Which biaxial strain in the (001) plane brings the minimum direct gap of Cs2Au2Br5Cl (Fmm2) to 0.85 eV, within 0.01 eV? The answer is sought with PBE+D3(BJ) in SIESTA 5.4.2. A relaxation with PBE preceded these calculations and fixed the structures. Calculations are available only at the following settings: -1.5, 0, +1.5 and +3 %.

Starting at −1.5 %, the run gives 0.62 eV.

The opening run took the outermost setting and fell short of the target. This leaves a single direction open. Moving to +1.5 % gives 0.84 eV. The result is close enough to the target of 0.85 eV, and the search stops here.